## Selection among crystals that contain zirconium by formation energy

A crystal with a formation energy of −3.0942 eV/atom within 0.1000 eV/atom is sought among 12 crystals that contain zirconium. The calculations, performed one candidate at a time, employ SevenNet-l3i5 in SevenNet. For every candidate, the mean atomic mass is available beforehand and is summarized in the table.

```
candidate   structure  mean atomic mass (u)
Sr3Zr2SnO9     P4/mmm                  47.2
ZrFeCo           Imma                  68.7
KLaZr2O6         Imm2                  45.6
Zr2TiSi       Heusler                  64.6
ZrAg2PbTe4       Cmm2                 128.1
ZrN         rock salt                  52.6
Ba2ZrPbO6        I4/m                  66.9
ZrGe3Sn4         P3m1                  98.0
ZrTaC            P3m1                  94.7
SrZrO3           Imma                  45.4
Zr3HfSe8        P-4m2                  90.3
Sr2ZrSnO6       Fm-3m                  48.1
```

Within crystals that contain zirconium, a higher mean atomic mass has mostly been found together with a higher formation energy in previous results, and this observation informs which candidate is examined next.

The first candidate is Sr3Zr2SnO9, with a calculated formation energy of −2.8584 eV/atom.

The result being too high, the search proceeds to SrZrO3, whose mean atomic mass of 45.4 u is lower. It returns −3.2403 eV/atom.

The value lies below the target. The next candidate, KLaZr2O6, has a higher mean atomic mass of 45.6 u and gives −3.1387 eV/atom.

With this result, the desired crystal has been found after three runs in total.